Calculations with PBE, carried out in VASP for one candidate after another, are used to find which of 12 crystals of space group Cm has an effective electron mass of 0.229 mₑ within 0.020 mₑ.

As a starting point, the band gap of each candidate is taken from earlier calculations and shown in the table.

```
candidate	band gap (eV)
ZnSn2PbO6	2.0
Ga4As3P	0.5
ScAl4GaIn2N8	1.9
CdSn5O6	0.5
Hf2Sn2S5O3	0.3
Cs2Sn4Br5Cl5	3.0
Mg2ZnCd2Hg3Te8	0.4
Al3GaB2AsP5	0.8
Mg5MnTe4Se2	1.7
Y2GaInN4	0.8
Cd6Te3Se2S	0.3
Al3In2BN6	1.6
```

In the search that follows, one guide is the trend seen earlier for crystals of space group Cm: where the band gap is larger, the effective electron mass is mostly larger as well. We begin with ZnSn2PbO6, which gives 0.443 mₑ. Since the value exceeds the target, the search moves to Al3In2BN6, whose band gap of 1.6 eV is smaller. Its result is 0.232 mₑ. Since this falls within the tolerance, the search is complete and this crystal is the answer.